Among 14 crystals of space group I4/mmm, a crystal with a minimum direct gap of 1.0 eV is sought, within a tolerance of 0.1 eV. Each candidate is calculated in turn, with r2SCAN in VASP. The table below lists the formation energy of the candidates, taken from previous calculations.

```
candidate      formation energy (eV/atom)
SnPb2Se3                            −0.59
Zn2CdO3                             −1.37
Pb5Te4S                             −0.52
Li2As2C                              0.10
Ca2CdH6                             −0.31
Na2HgO2                             −1.22
Ca4As2O                             −1.96
K2CdCl4                             −1.84
ZnPb2Te2Se                          −0.40
Cs2BaSnBr2Cl4                       −2.02
MgPb2Te2Se                          −0.68
Na3ScCl4F2                          −2.53
Ca4Sb2O                             −1.85
BaC2                                −0.14
```

Previous results for crystals of space group I4/mmm point to an opposing tendency, namely that a higher formation energy mostly accompanies a smaller minimum direct gap. This informs the choice. Starting with Ca2CdH6, the result was 1.9 eV. Too high. Following the rule of thumb, Li2As2C was chosen next for its higher formation energy of 0.10 eV/atom, and it gave 1.0 eV. The result matches the target of 1.0 eV, so this is the crystal that was looked for. The search took two runs.